At which biaxial strain in the (001) plane does the mean nearest-neighbour distance of Si2GeN4 (P2_1/m) come to 1.766 Å, to within 0.001 Å? This is answered here by PBE calculations using Quantum ESPRESSO. Only the settings -2, -1, 0, +1 and +2 % can be used for runs.

Starting at 0 %, the calculation yields 1.758 Å. Because stretching a crystal usually moves its atoms apart, a value that is too low indicates on which side the search should continue. Accordingly, +2 % is tried next, and 1.766 Å is obtained. The target of 1.766 Å is thus reached within the tolerance, and the search ends here.